The aim of this part of the work was to locate the biaxial strain in the (001) plane for which the density of BaS (rock salt) equals 4.35 g/cm³ within a tolerance of 0.01 g/cm³. The calculations were carried out with r2SCAN+D3(BJ) in GPAW 26.7.0. Since runs are possible only at -1, -0.5, 0, +0.5 and +1 %, the answer is restricted to these values.

The first calculation, at -0.5 %, gives 4.31 g/cm³.
It is known that stretching a crystal usually lowers its density. As the current result was too low, this pointed to -1 % as the next setting, and the run there gave 4.35 g/cm³.
The result is thus within the tolerance, and the search concluded after two runs in total.